At which strain along [110] under uniaxial stress does the mean nearest-neighbour distance of K2CdSiSe4 (I-4) come to 2.621 Å, within 0.001 Å? PBE calculations in the unnamed plane-wave code were used to find out. The available runs covered 0, +0.5, +1 and +1.5 %, and nothing in between or beyond.

The search started at 0 %, which gave 2.624 Å. The search started from an end setting, where the value was found to be too high. This left settings on one side only. +1 % followed and yielded 2.616 Å.

A straight line through the last two runs reached the target at about +0.38 %. The nearest available setting was +0.5 %, which gave 2.622 Å. This satisfied the target value, 2.621 Å, within the tolerance. The search was stopped after three runs.